**Target electron affinity among films that contain phosphorus**

The search covers 11 films that contain phosphorus. Electron affinity is calculated successively with PBEsol in Quantum ESPRESSO until a value within 0.040 eV of 4.605 eV is found. For each candidate, the band gap from earlier calculations is listed below.

```
candidate          crystal structure                    film  band gap (eV)
SrCaPBr(110)                  P4/mmm                  12.3 Å          0.437
GaIn2AsP2(010)                  Imm2                   8.2 Å          0.965
B10As2P3N5(11-20)                  –  7 Å, As at the surface          0.215
Al3In2As4P(010)                 Imm2                   8.2 Å          0.920
In2PN(100)                    Pmn2_1                   7.6 Å          0.845
BP(110)                            –  10 Å, P at the surface          0.391
Ga5As3P2(010)                     Cm                   3.9 Å          1.610
Al4GaP5(100)                    Imm2                   7.7 Å          1.303
GaP(11-20)                  wurtzite                   9.6 Å          1.507
Al4GaAsP4(010)                    Cm                   7.8 Å          1.200
Al5As4P(100)                    Imm2                   4.0 Å          1.942
```

Earlier results for films that contain phosphorus show that those with a larger band gap mostly have a smaller electron affinity. This guides the choice of candidates.

The first candidate is Al5As4P(100). Its electron affinity is 3.781 eV. The value is too low. Al4GaAsP4(010), whose band gap is smaller at 1.200 eV, is calculated next and gives 4.409 eV. Fitting a straight line to the last two points gives a band gap of about 0.968 eV. GaIn2AsP2(010), at 0.965 eV, is the nearest match left. It yields 4.044 eV. With GaIn2AsP2(010), the search moved away from the target, showing that band gap is not all that counts. Since the value is below the target, SrCaPBr(110) is chosen for its smaller band gap (0.437 eV). Result: 2.881 eV. For SrCaPBr(110), the deviation from the target increased despite the trend in band gap. The rule of thumb does not hold in every case. Since the value is below the target, B10As2P3N5(11-20) is chosen for its smaller band gap (0.215 eV). Result: 4.632 eV. This is the crystal being searched for, and the search ends.